The task is to find out at which strain along [1-100] under uniaxial stress the mean nearest-neighbour distance of WMoTe2S2 (P-6m2) equals 2.5717 Å, within 0.0020 Å, using calculations with rVV10 in the unnamed plane-wave code. Only the settings -4.5, -3, -1.5 and 0 % can be used for the runs, so we have to pick from this list.

For a start, we try 0 %, which gives 2.6075 Å. The value so far is too high. Since stretching a crystal usually moves its atoms apart, the next run uses -1.5 %, and it gives 2.5954 Å. A straight line through the last two runs reaches the target at about -4.4 %. The nearest setting available is -4.5 %, and it gives 2.5730 Å. Good, that lies within the tolerance of the target value. The search ends here.